The question is which biaxial strain in the (100) plane gives HfVSe4 (P2/m) a density of 7.040 g/cm³, to within 0.010 g/cm³. I answered it with PBE+D3(BJ) calculations in VASP. Runs are only available at -1.5, -0.75, 0, +0.75 and +1.5 %.

First run at +1.5 %, result 6.897 g/cm³. Since stretching a crystal usually lowers its density and the value so far is too low, +0.75 % is the next setting to try. It gives 6.970 g/cm³.

A straight line through the last two runs reaches the target at about +0.03 %. The nearest available setting is 0 %, which gives 7.044 g/cm³. That is close enough, so the search stops after three runs.